Goal: among 12 crystals that contain aluminium, one with a band gap of 4.142 eV, within 0.100 eV. I run WC in SIESTA on the candidates one after the other. Listing the formation energy of each candidate, taken from calculations done before:

```
candidate          formation energy (eV/atom)
NbAlO4 (P2/c)                         −2.9189
Al5As4P (Imm2)                        −0.5037
AlCu2Ru (F-43m)                       −0.1754
AlNiCu2Ag (Pm)                         0.0930
GaAlAs2 (Cm)                          −0.3991
Nb6AlSiC4 (P-6m2)                     −0.6556
AlGa3Ag4O8 (R-3m)                     −1.4804
AlIn3P4 (P-43m)                       −0.2925
Al3In (P-6m2)                          0.1243
LuAlO3 (C2/m)                         −3.2435
NaAlSi (P4/nmm)                       −0.1104
AlIn5N6 (P31m)                        −0.3672
```

Earlier results for crystals that contain aluminium show that those with a higher formation energy mostly have a smaller band gap. I use this to choose the next candidate.

Starting with AlCu2Ru, I get a band gap of 0.000 eV. Too low. I moved to LuAlO3, whose formation energy is lower (−3.2435 eV/atom), and got 4.154 eV. Good enough: this crystal meets the target, and it took two runs.